**Selection by maximum zone-centre phonon frequency without LO shift within a set of crystals of two elements**

We sought to identify which of 11 crystals of two elements has a maximum zone-centre phonon frequency without LO shift of 276.93 cm⁻¹, to within 7.00 cm⁻¹, by calculating the maximum zone-centre phonon frequency without LO shift of one candidate at a time with r2SCAN+rVV10 in VASP 6.6.1. Below, the candidates are listed together with their previously known mean atomic mass.

```
candidate  structure  mean atomic mass (u)
TiS2       CdI2 type                    37
ScBi       rock salt                   127
B2Se3           R-3c                    52
Sc2Se3          Pnma                    65
AuCl        P4_2/ncm                   116
TaS2       CdI2 type                    82
GeS             Pnma                    52
NiBr2           R-3m                    73
PdCl2           C2/m                    59
TaSe2      CdI2 type                   113
FePd       CsCl type                    81
```

In previous work on crystals of two elements, crystals with a higher mean atomic mass were found for the most part to have a lower maximum zone-centre phonon frequency without LO shift. This observation informed the order in which candidates were examined. The initial candidate was GeS, whose maximum zone-centre phonon frequency without LO shift came out at 339.93 cm⁻¹. With the result above the target, the search moved to Sc2Se3, whose mean atomic mass is higher at 65 u, and obtained 278.22 cm⁻¹. This crystal thus satisfies the target of 276.93 cm⁻¹ and concludes the search.